The question here is at which share of As replaced by P the band gap of ZnGeAs2 (I-42d) reaches 0.88 eV, within 0.06 eV, and calculations with PBE in GPAW are used to answer it. Only the settings 0, 25, 50, 75 and 100 % are open to calculation, which means that the value in question has to be located within this fixed set.

The search opens with a run at 0 %, which gives 0.00 eV.

The search began at an end of the available settings, where the result proved too low. With every remaining option on the opposite side, the natural next step was 50 %, and it produced 0.56 eV.

Taking the last two results as lying on a straight line gives an estimate of about 79 % for the target. The closest setting available is 75 %, where the calculation gives 0.86 eV.

The result falls within the tolerance of the target, and the search is complete after three runs.